This section records a search among 9 crystals of the CsCl type for one with a lattice parameter a of 3.71 Å, with a tolerance of 0.04 Å. Candidates are calculated one after another with PBE+D3(BJ) using VASP 6.6.1. For every candidate, the mean atomic mass is known in advance:

| candidate | mean atomic mass (u) |
|---|---|
| YHg | 144.7 |
| TlCl | 119.9 |
| MgRh | 63.6 |
| BiS | 120.5 |
| PbSe | 143.1 |
| AlFe | 41.4 |
| ScPt | 120.0 |
| TiAl | 37.4 |
| FeCo | 57.4 |

The choice is guided by earlier results for crystals of the CsCl type: within that group, those with a higher mean atomic mass mostly show a larger lattice parameter a.

For BiS, the first candidate, the lattice parameter a comes out at 3.54 Å. That falls short, so the next candidate is PbSe, with a higher mean atomic mass of 143.1 u. The calculation gives 3.72 Å. This crystal matches the target within the tolerance and is the one sought.